Which of 10 crystals of space group R3m that contain chlorine has a band gap of 5.72 eV, within 0.10 eV? We calculate the band gap for one candidate at a time with HSE06@PBE in GPAW 26.7.0. Structure relaxation was done with PBE+D3(BJ) prior to the calculations listed here. For all candidates, the mean atomic mass is known in advance:

| candidate | mean atomic mass (u) |
|---|---|
| LiYNCl | 36.33 |
| ZrCl2 | 54.04 |
| Mg2PCl | 28.76 |
| LiInPCl | 47.05 |
| LiAlNCl | 20.84 |
| LiInNCl | 42.80 |
| LiGaNCl | 31.53 |
| LuTlAsCl | 122.43 |
| LiYPCl | 40.57 |
| AgBiAsCl | 106.81 |

For crystals of space group R3m that contain chlorine, earlier results link the two properties. Those with a higher mean atomic mass mostly have a smaller band gap. The next candidate is chosen on this basis. First candidate: LiYPCl. Result: 2.68 eV. The result is below the target. Next is LiAlNCl, whose mean atomic mass is lower, at 20.84 u. It gives 5.67 eV. This crystal meets the target of 5.72 eV. The search ends here.